Using PBE+D3(BJ) in GPAW 26.7.0, we calculate the volume per atom of 10 crystals that contain rhenium one at a time until one comes to 17.8 Å³, within 0.1 Å³. The table below lists the known mean atomic mass of each candidate.

```json
[
  {"candidate": "Ta2ReMoS8 (Cm)", "mean atomic mass (u)": 75.05},
  {"candidate": "Re4Se3S5 (P3m1)", "mean atomic mass (u)": 95.17},
  {"candidate": "ReMo2SeS5 (P3m1)", "mean atomic mass (u)": 68.60},
  {"candidate": "ReMoTe4 (Cm)", "mean atomic mass (u)": 132.09},
  {"candidate": "Re2SeS3 (Cm)", "mean atomic mass (u)": 91.26},
  {"candidate": "ReMo3Te3S5 (Cm)", "mean atomic mass (u)": 84.76},
  {"candidate": "ReW3Se7S (P3m1)", "mean atomic mass (u)": 110.22},
  {"candidate": "ReMo3S8 (P-6m2)", "mean atomic mass (u)": 60.88},
  {"candidate": "NbReS4 (P-3m1)", "mean atomic mass (u)": 67.89},
  {"candidate": "ReW2S6 (Cm)", "mean atomic mass (u)": 82.92}
]
```

For crystals that contain rhenium, earlier results suggest that the volume per atom is mostly larger where the mean atomic mass is higher. We let this guide the search.

The first candidate is ReMo3Te3S5, and its volume per atom comes out as 19.6 Å³. The value is too high. NbReS4 has a lower mean atomic mass, namely 67.89 u, so it comes next, giving 17.9 Å³. With this result inside the tolerance, the search has found its crystal after two runs.